### Exercise: finding a target maximum atomic spin moment among crystals that contain palladium

The task is to find, among 11 crystals that contain palladium, one with a maximum atomic spin moment of 2.892 μB within 0.100 μB. Candidates are calculated one after another using PBEsol in GPAW. The following table gives the mean nearest-neighbour distance for each candidate, as found in earlier calculations.

```json
[
  {"candidate": "FeCoCuPd", "structure": "Pmmm", "mean nearest-neighbour distance (Å)": 2.5246},
  {"candidate": "MnInNiPd", "structure": "F-43m", "mean nearest-neighbour distance (Å)": 2.6641},
  {"candidate": "NiPd", "structure": "P-3m1", "mean nearest-neighbour distance (Å)": 2.5021},
  {"candidate": "MnCoPd2", "structure": "C2/m", "mean nearest-neighbour distance (Å)": 2.6294},
  {"candidate": "Mn2CoPdGe2", "structure": "P-6m2", "mean nearest-neighbour distance (Å)": 2.4280},
  {"candidate": "MnFePd6", "structure": "P4/mmm", "mean nearest-neighbour distance (Å)": 2.7038},
  {"candidate": "FeCoPd2", "structure": "Heusler", "mean nearest-neighbour distance (Å)": 2.5803},
  {"candidate": "MnPd", "structure": "R-3m", "mean nearest-neighbour distance (Å)": 2.6616},
  {"candidate": "AlFeNi3Pd3", "structure": "P-4m2", "mean nearest-neighbour distance (Å)": 2.5757},
  {"candidate": "Fe2PdPt", "structure": "Pmmm", "mean nearest-neighbour distance (Å)": 2.6550},
  {"candidate": "Ni2PdPt", "structure": "I-4m2", "mean nearest-neighbour distance (Å)": 2.6022}
]
```

Earlier results for crystals that contain palladium show that those with a larger mean nearest-neighbour distance mostly have a larger maximum atomic spin moment, and we use this to guide the choice.

Our first candidate, MnCoPd2, gives 3.470 μB.

The value lies above the target, and the next choice is therefore FeCoPd2, with a smaller mean nearest-neighbour distance of 2.5803 Å. Its result is 3.029 μB.

A straight line through the last two results puts the target at a mean nearest-neighbour distance of about 2.5650 Å. Of the remaining candidates, AlFeNi3Pd3 comes nearest (2.5757 Å), and it gives 3.052 μB.

This result for AlFeNi3Pd3 goes against the rule of thumb, moving away from the target. The mean nearest-neighbour distance is evidently not the only factor, so the search goes on. To bring the value down, we pick a crystal with a smaller mean nearest-neighbour distance: FeCoCuPd, at 2.5246 Å. This gives 2.885 μB.

That is within the tolerance, so the search ends here after four runs.